At which biaxial strain in the (0001) plane does the mean nearest-neighbour distance of KCd4P3 (R-3m) reach 2.63 Å, within 0.01 Å? Calculations with PBEsol in the unnamed plane-wave code answer this. A run can be set up at -3, -1.5, 0, +1.5 and +3 %, but not at any other setting.

At 0 %, the first value is 2.67 Å. So far the result is too high. It is known that stretching a crystal usually moves its atoms apart. This points to -3 % as the next setting, which gives 2.64 Å. This is within the tolerance. The search is complete.